A target change in volume per atom among point defects in crystals that contain nitrogen

We have 12 point defects in crystals that contain nitrogen and want one whose change in volume per atom is 4.47 %, plus or minus 0.20 %. One candidate at a time, we calculate it with r2SCAN in VASP.

Each candidate's distance to the site's neighbours is already known from earlier calculations, and the table shows them.

```
candidate	crystal structure	defect	mean distance to neighbours (Å)
Si3Ge3N8	Imm2	O-doped, cell of 28 atoms	2.0214
Nb3MoN4	P-6m2	6.25% C	2.1936
YSc3InN5	R3m	Si-doped, cell of 30 atoms	2.5268
Ta4Nb2N3	C2/m	25% Sb	2.6237
Y3Sc2Al2N7	R3m	C-doped, cell of 42 atoms	2.2595
TiMoCN	P3m1	B-doped, cell of 32 atoms	2.2232
GaInN2	I-42d	Cd-doped, cell of 32 atoms	2.2056
Mg3BN3	P4/mmm	P-doped, cell of 56 atoms	2.3636
SiGe4SnN8	I-4	In-doped, cell of 28 atoms	2.1050
ZrTiCN	R3m	P-doped, cell of 28 atoms	2.4267
Ta2NbN3	P-62c	25% V	2.1265
Ge2SiN4	spinel	In-doped, cell of 28 atoms	2.1458
```

Among point defects in crystals that contain nitrogen, a larger distance to the site's neighbours has mostly gone with a larger change in volume per atom in earlier results, so we can use the distance to the site's neighbours as a guide.

Let's begin with Ta2NbN3 with 25% V. Its change in volume per atom is -2.89 %. Since that's too low, we look for a larger distance to the site's neighbours. For Ta4Nb2N3 with 25% Sb the distance to the site's neighbours is 2.6237 Å, and the result is 6.24 %. If we draw a straight line through the last two points, the target sits at a distance to the site's neighbours near 2.5273 Å. The closest remaining candidate is Si-doped YSc3InN5, at 2.5268 Å, which gives 4.59 %. This result falls within the tolerance, which makes this crystal the one being looked for.